We seek, among 10 sheets that contain chlorine, a crystal whose minimum direct gap equals 2.6 eV to within 0.1 eV. Each candidate is computed in turn with PBE in VASP 6.6.1. Previously calculated values of the mean nearest-neighbour distance for all candidates are collected in the table that follows.

| candidate | mean nearest-neighbour distance (Å) |
|---|---|
| ZnGeCl6 | 2.354 |
| Ge2NCl | 2.132 |
| MgCdCl4 | 2.565 |
| SnPbCl4 | 2.901 |
| LiInCl4 | 2.538 |
| CrCl3 | 2.357 |
| PbCl2 | 2.940 |
| MgZnAsCl | 2.506 |
| Hg2Br3Cl | 2.445 |
| CuAuCl2O4 | 1.734 |

For sheets that contain chlorine, earlier results show that a larger mean nearest-neighbour distance mostly goes with a larger minimum direct gap. This trend guides the choice of the next candidate. Starting with PbCl2 yields 3.7 eV. Since the value is too high, LiInCl4 is tried next, having a smaller mean nearest-neighbour distance of 2.538 Å. It yields 3.5 eV. A smaller mean nearest-neighbour distance is needed, and ZnGeCl6 (2.354 Å) is calculated next, returning 2.6 eV. Matching the target of 2.6 eV, this crystal is the one sought, found after three runs.